**Screening of crystals of three elements for a target band gap**

The question was which of 9 crystals of three elements would reach a band gap of 4.7 eV, to within 0.1 eV. To answer it, the band gap was calculated for one candidate after another with HSE06, using VASP 6.6.1. The atomic positions and cell shapes came from an earlier relaxation with PBE.

Before the search began, the mean atomic mass of each candidate was known. It is given below.

\begin{tabular}{lr}
\hline
candidate & mean atomic mass (u) \\
\hline
Cu4SnBi10 (R3m) & 164 \\
HfSiO4 (I4\_1/amd) & 45 \\
Cs2TiCl6 (Fm-3m) & 58 \\
NaHO (P4/nmm) & 13 \\
Na4SiO4 (P-1) & 20 \\
HfTiO4 (Pmmm) & 48 \\
ZnSiN2 (Pna2\_1) & 30 \\
SiGe3O8 (Immm) & 31 \\
Sc3GaN4 (P-6m2) & 33 \\
\hline
\end{tabular}

Among crystals of three elements, a higher mean atomic mass had mostly come with a smaller band gap in earlier results, so this trend was followed when picking candidates. First, SiGe3O8 was calculated, giving a band gap of 3.8 eV. Since the result was below the target, I moved to a lower mean atomic mass and took Na4SiO4 (20 u). This gave 4.8 eV. This matched the target of 4.7 eV, and the search was stopped.